This entry records the search for the biaxial strain in the (001) plane at which the band gap of LaCuSeO (P4/nmm) reaches 1.618 eV, within 0.006 eV. Each run is a PBEsol calculation performed in CP2K. Calculations are available only at the following settings: -2.4, -1.6, -0.8 and 0 %.

The first run, at −1.6 %, gives 1.600 eV.

As the result falls short of the target and the direction of change is not yet known, a further run follows at −2.4 %, giving 1.628 eV.

The target of 1.618 eV is not reached within the tolerance at any available setting. It falls between the values obtained at −2.4 % and −1.6 %, which are neighbours in the list of settings. The setting −2.4 % gives the nearest value, 1.628 eV, and linear interpolation suggests about −2.11 % for the target.